Which of the 12 crystals that contain zinc has a minimum direct gap of 2.2 eV? A result within 0.1 eV is accepted, and the minimum direct gap is obtained for each candidate separately from optB86b-vdW calculations in VASP. Prior to these calculations, each crystal structure was relaxed with PBEsol. The search is guided by the mean atomic mass, which is known for each candidate and given in the table below.

```
candidate    structure  mean atomic mass (u)
Zn2GeO3           P3m1                    42
KLuZnH6           P3m1                    32
ZnSnP2           I-42d                    62
ZnCdSeS            R3m                    72
Zn2Cd2Te3Se         C2                   102
ZnIn2O4         spinel                    51
ZnCo2S4         spinel                    44
Zn2TeS           P-4m2                    73
ScZn2Al3O8        R-3m                    27
MgZnO2          Pmc2_1                    30
MgZnPb3Te5          Cm                   135
ZnGeO2            P3m1                    43
```

The selection is guided by earlier results for crystals that contain zinc, in which a higher mean atomic mass mostly accompanies a smaller minimum direct gap. For Zn2Cd2Te3Se, taken first, the minimum direct gap comes out as 0.8 eV. Since the result falls short of the target, the next candidate should have a lower mean atomic mass. ZnIn2O4 is chosen (51 u), and 1.4 eV is obtained. This is too low, so a crystal with a lower mean atomic mass is taken next: MgZnO2, whose mean atomic mass is 30 u. It gives 2.2 eV. The target of 2.2 eV is met by MgZnO2, for which 2.2 eV is obtained. In all, three runs were needed.